Finding the biaxial strain in the (11-20) plane at which SiO2 (P6_3/mmc) reaches a wanted mean nearest-neighbour distance

At which biaxial strain in the (11-20) plane does the mean nearest-neighbour distance of SiO2 (P6_3/mmc) reach 1.6120 Å, within 0.0009 Å? We answer this with PBE calculations in GPAW. Runs can be performed at -3, -2, -1 and 0 %, but not at any intermediate setting.

The first calculation, at 0 %, yields 1.6243 Å. Given that stretching a crystal usually moves its atoms apart, we step from a result that is too high to -1 %. There we find 1.6179 Å. Fitting a straight line to the last two runs gives about -1.9 %. Running at -2 %, the nearest setting, yields 1.6120 Å. That result meets the target of 1.6120 Å within the tolerance, and we stop after three runs.